### Matching a wanted band gap across crystals of space group P-43m

Which of 9 crystals of space group P-43m has a band gap of 1.4 eV, within 0.1 eV? We calculate the band gap for one candidate at a time, with revPBE in GPAW. PBE provides the relaxed structures. The calculations here start from them. The mean atomic mass needs no new calculation. The table shows it for each candidate.

```
candidate  mean atomic mass (u)
Mg3ZnTe4                   81.1
SiC7                       14.0
Rb4VS4                     57.9
Zn3Hg3P4                   92.2
B4PN3                      14.5
MgZn3Te4                   91.4
SnC7                       25.3
GeC7                       19.6
B4P3N                      18.8
```

The choice follows a trend from earlier results for crystals of space group P-43m: a higher mean atomic mass mostly comes with a smaller band gap.

The search begins with SiC7, at a band gap of 2.7 eV. The result lies above the target. The next candidate needs a higher mean atomic mass. We take Mg3ZnTe4 (81.1 u) and get 1.9 eV. Above the target. Next comes Zn3Hg3P4, with a higher mean atomic mass of 92.2 u. It gives 0.0 eV. A straight line through the last two results puts the target at a mean atomic mass of about 84.0 u. MgZn3Te4 comes nearest among those left, with 91.4 u. It gives 1.4 eV. This crystal meets the target. No further calculation is needed.